**Screening crystals of space group Pm for a specified mean nearest-neighbour distance**

It was to be found which of 10 crystals of space group Pm reaches a mean nearest-neighbour distance of 2.42 Å, within 0.01 Å. For this, the candidates were calculated one at a time with rev-vdW-DF2, using VASP 6.6.1.

The following table lists the mean atomic mass of each candidate, as already known:

```
candidate,mean atomic mass (u)
MgGeO2,32.23
WMo3Te5S3,100.49
W2Mo2Te7Se,127.65
Mo4Te3Se5,96.79
Sn4TeSeS2,93.19
Ge3SnTeSe2S,81.78
Ge2Pb2Te2SeS,115.74
VSnSe2S2,65.29
SiGeSn2,84.53
Mo4Te2Se3S3,81.01
```

In the search, use was made of earlier results for crystals of space group Pm, which show that a larger mean nearest-neighbour distance is mostly found together with a higher mean atomic mass.

The search was started with Mo4Te3Se5, which gave 2.59 Å. Too high a result was obtained, and the next candidate, Mo4Te2Se3S3, was picked for its lower mean atomic mass of 81.01 u. Its result is 2.50 Å. By a linear estimate through the last two results, the target lies at a mean atomic mass of about 66.98 u. Among the remaining candidates, VSnSe2S2 is closest, at 65.29 u, and gave 2.45 Å. The result exceeded the target, and MgGeO2, whose mean atomic mass was 32.23 u, was chosen for its lower mean atomic mass. It gave 1.91 Å. Based on the runs so far and the rule that guided them, a mean atomic mass between 32.23 u and 65.29 u would be required. None of the remaining candidates lies in that interval, so the search has been ended. VSnSe2S2 came closest, at 2.45 Å.